This section looks for a crystal among 14 crystals of three elements whose minimum direct gap is 2.8 eV, within 0.2 eV. Candidates are calculated one after another with r2SCAN+SOC in the unnamed code. Listed below is the mean nearest-neighbour distance of the candidates, as found in earlier calculations.

| candidate | structure | mean nearest-neighbour distance (Å) |
|---|---|---|
| ZnHg2Te3 | C2 | 2.68 |
| Cs2SnCl6 | Fm-3m | 2.73 |
| SrGeF6 | Fm-3m | 1.87 |
| HfGeO4 | I4_1/a | 1.83 |
| CaHfO3 | cubic perovskite | 2.21 |
| LaHO | Fddd | 2.41 |
| HfSiO4 | F-43m | 1.67 |
| WTeO6 | P4/mmm | 1.89 |
| ScAl3N4 | P-43m | 1.93 |
| RbBiTe2 | P6_3/mmc | 3.31 |
| Ti3SiC4 | P-43m | 1.96 |
| ZnBeTe2 | I-42d | 2.51 |
| Ga5In3N8 | P3m1 | 1.98 |
| ZnWN2 | P6_3/mmc | 2.13 |

Among crystals of three elements, a larger mean nearest-neighbour distance has mostly gone with a smaller minimum direct gap in earlier results, and the search uses this as a guide.

A first calculation for ZnHg2Te3 yields a minimum direct gap of 1.2 eV. Since the value is below the target, a candidate with a smaller mean nearest-neighbour distance is chosen: CaHfO3, at 2.21 Å. Its result is 4.4 eV. Drawing a straight line through the last two points, the target lies near a mean nearest-neighbour distance of 2.45 Å. The closest candidate left is LaHO, at 2.41 Å, with a result of 2.8 eV. The search ends here, since this crystal meets the target of 2.8 eV.